Crystals of space group P3m1 that contain germanium and the search for a wanted maximum zone-centre phonon frequency without LO shift

Among 10 crystals of space group P3m1 that contain germanium, we seek a maximum zone-centre phonon frequency without LO shift of 324.1 cm⁻¹, allowing a deviation of 10.0 cm⁻¹. Calculations with PET-OMat-S in UPET proceed one candidate at a time. Earlier calculations give the mean nearest-neighbour distance of each candidate, as the following table lists.

```
candidate     mean nearest-neighbour distance (Å)
CdGeAsN                                     2.109
NbGaGeC                                     2.188
Co5Ni3SiGe3                                 2.364
CdGePN                                      2.073
Co6Ni2SiGe3                                 2.356
CdGeBiN                                     2.209
NiPtGe                                      2.427
CdGeSbN                                     2.177
Ni5Ru3Si2Ge2                                2.421
GePbAsN                                     2.295
```

The choice of the next candidate follows a trend seen in earlier results for crystals of space group P3m1 that contain germanium: a larger mean nearest-neighbour distance mostly comes with a lower maximum zone-centre phonon frequency without LO shift. For CdGeBiN, our first candidate, the calculation yields 581.0 cm⁻¹. The value lies above the target. We therefore choose Co5Ni3SiGe3, with a larger mean nearest-neighbour distance of 2.364 Å, and obtain 338.1 cm⁻¹. This result is too high, so we turn to a crystal with a larger mean nearest-neighbour distance: Ni5Ru3Si2Ge2, whose mean nearest-neighbour distance is 2.421 Å. It gives 328.0 cm⁻¹. The crystal therefore satisfies the condition, and the search stops here.